Which of 11 crystals of space group P1 has a volume per atom of 31.8 Å³, within 0.8 Å³? We calculate the volume per atom with PBE in VASP 6.6.1, one candidate after another. The mean atomic mass of each candidate is already known and appears in the following table.

```
candidate  mean atomic mass (u)
TiTa3Si8                     68
Al3Si2N3                     22
RbPrSn                      115
SnF                          69
KF                           29
Si                           28
Si4Cl                        30
Al3InSb4                     85
As2Se                        76
Al5Co3Ni2                    43
Sn4SeS3                      81
```

Among crystals of space group P1, a higher mean atomic mass mostly goes with a larger volume per atom, according to earlier results. The search uses this to pick the next candidate.

We begin with Sn4SeS3, which gives 27.0 Å³. We continue with Al3InSb4, whose mean atomic mass is higher at 85 u, because the last result is too low. This yields 31.7 Å³. This crystal is the one the search looks for, so it ends here.